## Finding the biaxial strain in the (001) plane that gives SiGe2C (P-4m2) the mean nearest-neighbour distance I want

To find the biaxial strain in the (001) plane at which SiGe2C (P-4m2) has a mean nearest-neighbour distance of 2.1308 Å (within 0.0020 Å), I ran a series of PBEsol calculations with VASP. Only -2, -1, 0, +1 and +2 % are available as settings for the runs.

At 0 %, the first result is 2.1410 Å. The value so far is too high, and since stretching a crystal usually moves its atoms apart, the next setting to try is -1 %, which gives 2.1306 Å.

That falls within the tolerance, so no further runs are needed. Between the runs, an interpolation puts the exact value of 2.1308 Å at roughly -0.98 %.